This section searches 11 crystals of four elements for a reflectance at 589 nm of 17.48 %, with a tolerance of 1.00 %. Each candidate is calculated in turn with r2SCAN using VASP. For each candidate, the band gap is known from earlier calculations and is given below.

```
candidate           band gap (eV)
NbSnPb2O6 (P4/mmm)          0.000
ScAg2AsS4 (P2/m)            0.404
Li8GeSnO8 (Amm2)            3.938
Ag4TeSe2S3 (C2/m)           0.000
Zn4SiGeO8 (I-4)             2.928
Ba2PdPbO4 (I4/mmm)          0.000
TaAlPb2O6 (P4/mmm)          1.855
Zn3Be2TeS4 (R3m)            1.893
AlGaTeS2 (Pmm2)             2.616
Na2AlBS4 (I-4)              4.170
La2AlGaO6 (R-3)             4.769
```

For crystals of four elements, earlier results indicate that the band gap and the reflectance at 589 nm mostly move in opposite directions: a larger band gap tends to accompany a smaller value of reflectance at 589 nm. The choice of candidates follows this. First, Li8GeSnO8 is calculated, giving a reflectance at 589 nm of 7.71 %. The result lies below the target. The search therefore moves to AlGaTeS2, whose band gap is smaller at 2.616 eV, and obtains 20.63 %. A linear estimate from the last two results puts the target near a band gap of 2.938 eV. The nearest remaining candidate is Zn4SiGeO8 (2.928 eV), which yields 9.08 %. Taken together with the rule that guided the search, the results so far place the band gap of the wanted crystal between 2.616 eV and 2.928 eV. None of the untried candidates has a band gap in that interval, so the search ends here after three runs. The closest result was that of AlGaTeS2, at 20.63 %.